Target: a mean nearest-neighbour distance of 2.5649 Å for CoPd (WC type), to within 0.0002 Å. Variable: thickness of a film with (11-20) faces. Calculations: MEAM, LAMMPS. Calculations are available only at 5.3, 6.6, 7.9 and 9.3 Å.

The first run, at 9.3 Å, gives 2.5722 Å.

Run 1 was placed at a boundary setting and returned a value above the target. All remaining candidates lie on one side of it. The next run, at 7.9 Å, returned 2.5649 Å. The deviation from the target 2.5649 Å is within the tolerance, so the search stops here.